# Volume per atom of Fe5Co6NiPt2 (P4mm) as a function of strain along [110] under uniaxial stress

Target: volume per atom of Fe5Co6NiPt2 (P4mm) equal to 11.95 Å³ (tolerance 0.01 Å³). Varied: strain along [110] under uniaxial stress. Method: PET-OMat-S, UPET. The permitted settings are -1.5, 0, +1.5 and +3 %. No other values can be requested.

The first run, at 0 %, gives 12.00 Å³. -1.5 % is chosen next. The value so far is too high, and stretching a crystal usually gives it more volume. The run with -1.5 % gives 11.95 Å³. This value meets the target within the tolerance, and the search is finished after two runs.